## Which of the crystals of three elements has the required maximum zone-centre phonon frequency without LO shift

Our task is to find, among 12 crystals of three elements, a crystal whose maximum zone-centre phonon frequency without LO shift equals 182.8 cm⁻¹ within 20.0 cm⁻¹. Calculations with r2SCAN in the unnamed plane-wave code are carried out for one candidate at a time. Earlier calculations provide the mean nearest-neighbour distance for every candidate. These values are collected below.

| candidate | mean nearest-neighbour distance (Å) |
|---|---|
| GaIn3Te4 (Cmmm) | 3.069 |
| NaSbO3 (cubic perovskite) | 2.112 |
| In2CuAu (P-3m1) | 2.674 |
| NbInO4 (C2/m) | 1.940 |
| Li5NCl2 (R-3m) | 2.186 |
| CdSnS2 (P4/mmm) | 2.809 |
| TiTaGe2 (R-3m) | 2.590 |
| TaSiC2 (P6_3mc) | 1.961 |
| LaAgO2 (P6_3/mmc) | 2.138 |
| MgZn2Se3 (P3m1) | 2.470 |
| KNbO3 (R-3) | 2.056 |
| Ga5InSb6 (P3m1) | 2.674 |

For crystals of three elements, earlier results indicate that the maximum zone-centre phonon frequency without LO shift is mostly lower where the mean nearest-neighbour distance is larger. The choice of candidate is guided accordingly.

We begin with Li5NCl2, for which the calculation gives 667.1 cm⁻¹. This is too high, so a crystal with a larger mean nearest-neighbour distance is taken next: CdSnS2, with a mean nearest-neighbour distance of 2.809 Å. It gives 189.4 cm⁻¹. The result matches the target of 182.8 cm⁻¹ within the tolerance, so this is the crystal we were looking for.